We seek, among 16 crystals that contain gallium, a crystal whose band gap is 1.54 eV, to within 0.06 eV. Candidates are calculated one after another with LDA in CP2K. The crystal structures had been relaxed beforehand with a different method, PBEsol. The following table gives the known mean atomic mass of each candidate.

| candidate | mean atomic mass (u) |
|---|---|
| Y2GaInN4 (P4/mmm) | 52.3 |
| Cr6GaSi (R-3m) | 51.2 |
| Na2Ga2Te3Se (Fmm2) | 80.9 |
| Al2GaInN4 (Pm) | 36.8 |
| Sc4GaInN6 (C2/m) | 37.4 |
| GaGeSbSe4 (I-4m2) | 82.9 |
| YAlGaN3 (Imm2) | 37.9 |
| Al2GaInN4 (P4/mmm) | 36.8 |
| La2Ga11In (Cm) | 82.8 |
| GaIn3Te4 (I-42m) | 115.6 |
| YMnGa (P4/nmm) | 71.2 |
| AlGa2InSb4 (P3m1) | 96.0 |
| ScGa2In3P6 (Cm) | 59.6 |
| Al2GaInP4 (Cm) | 45.3 |
| GaN (wurtzite) | 41.9 |
| Ga4InBN6 (P3m1) | 40.7 |

Among crystals that contain gallium, a higher mean atomic mass has in earlier results mostly gone together with a smaller band gap. The search draws on this tendency.

The first candidate is Al2GaInP4. Its band gap comes out as 1.38 eV.

The value lies below the target. A lower mean atomic mass is called for, and Ga4InBN6, at 40.7 u, gives 0.87 eV.

The result for Ga4InBN6 moved away from the target, against the rule of thumb. The mean atomic mass is evidently not all that counts. The search continues. The next candidate, Al2GaInN4 (Pm), has a lower mean atomic mass of 36.8 u, since the last result was too low. It gives 1.62 eV.

This is too high, so a crystal with a higher mean atomic mass comes next. It is YAlGaN3, with a mean atomic mass of 37.9 u, and it gives 1.50 eV.

The result falls within the tolerance around the target. This crystal is therefore the one looked for, found after four runs.